At which share of Si replaced by In does Si (I4_1/amd) attain a distance to the site's neighbours of 2.829 Å, within a tolerance of 0.005 Å? Calculations with PET-OMat-S in UPET 0.3.1 are used to answer this. Calculations are available only at the following settings: 0, 2.08, 3.12 and 6.25 %.

An initial calculation at 2.08 % yields 2.816 Å.

The value falls short of the target, but one run alone does not indicate the direction of change. A second calculation at 3.12 % gives 2.829 Å. The result matches the target within the tolerance, and the workflow stops after two runs.